Which biaxial strain in the (0001) plane gives MgCN2 (R-3m) a band gap of 6.070 eV, to within 0.020 eV? Runs with GLLB-SC in GPAW settle the question. The crystal structures were relaxed with r2SCAN before these calculations. You can run the calculation only at -1.2, 0, +1.2 and +2.4 %.

The search begins at 0 %, which gives 6.243 eV. That is too high, and one run does not show which way to go, so the second run uses +2.4 %. It gives 6.478 eV. The last two runs, joined by a straight line, suggest about -1.8 %. The closest available choice is -1.2 %, and it yields 6.080 eV. That meets the target within the tolerance. The search ends here, after three runs.